A crystal with the wanted bulk modulus among crystals of four elements

You want to know which of 12 crystals of four elements comes to a bulk modulus of 210.34 GPa, give or take 7.00 GPa. I work through them one at a time with LDA in Quantum ESPRESSO 7.5. The table below lists the formation energy of each candidate from earlier calculations.

```
candidate    structure  formation energy (eV/atom)
AlGaPN            P3m1                       -0.70
YSc2AlN4          P2/m                       -1.90
YScGaN3           P3m1                       -1.50
CrWMo2N4         P-3m1                       -0.79
Cu2HgSiSe4       I-42m                       -0.27
Zn4TeSe2S         Amm2                       -0.61
Zn3Hg2Te4Se       Imm2                       -0.28
Li5InTeN2       P4/mmm                       -0.55
YSc2AlN4           R3m                       -1.97
ScGaCu2O4        P-3m1                       -2.10
SrLaCu4Si4        Cmmm                       -0.53
KLi2BN2         I4/mmm                       -0.96
```

Earlier results for crystals of four elements show that those with a higher formation energy mostly have a lower bulk modulus, and I use that to guide the choice.

For KLi2BN2, the first candidate, the bulk modulus comes out at 66.41 GPa.

Too low, so I move to a lower formation energy. YSc2AlN4 (R3m) has -1.97 eV/atom and comes out at 218.75 GPa.

From the last two results, a straight line gives about -1.91 eV/atom for the formation energy. I take YSc2AlN4 (P2/m) (-1.90 eV/atom), the nearest candidate left, and get 213.70 GPa.

This lies within the tolerance, so the search ends with this crystal after three runs.